We look for a crystal among 15 crystals that contain indium whose band gap is 2.361 eV, to within 0.200 eV. Each candidate is calculated in turn, using PBE0@PBE in GPAW. The geometries used here come from an earlier relaxation with PBE. Below, the candidates are listed with their known mean atomic mass.

| candidate | mean atomic mass (u) |
|---|---|
| Ga4InP5 (Imm2) | 54.86 |
| GaInAsP (R3m) | 72.61 |
| Al2InAs2P (Imm2) | 58.27 |
| Na2AlInSi4O12 (C2) | 24.61 |
| InTlIBr (P4mm) | 131.50 |
| GaIn2N3 (P-3m1) | 56.90 |
| InAlN2 (Cm) | 42.45 |
| AlGaInP3 (Cm) | 50.74 |
| NbInO4 (P2/c) | 45.29 |
| In2CdO4 (spinel) | 58.01 |
| Y2GaInN4 (P-42m) | 52.30 |
| Al3Ga4InN8 (R-3m) | 36.67 |
| GaIn2P3 (Cmc2_1) | 65.38 |
| GaInS3 (R-3) | 56.14 |
| YGa4InN6 (Cm) | 47.22 |

Among crystals that contain indium, a higher mean atomic mass mostly goes with a smaller band gap. The search uses this rule to choose the next candidate.

First, Al2InAs2P is calculated. The result is 2.661 eV. This is too high. A crystal with a higher mean atomic mass is next: GaIn2P3, with 65.38 u. It gives 2.230 eV. The tolerance is met by this crystal. The search took two runs in total.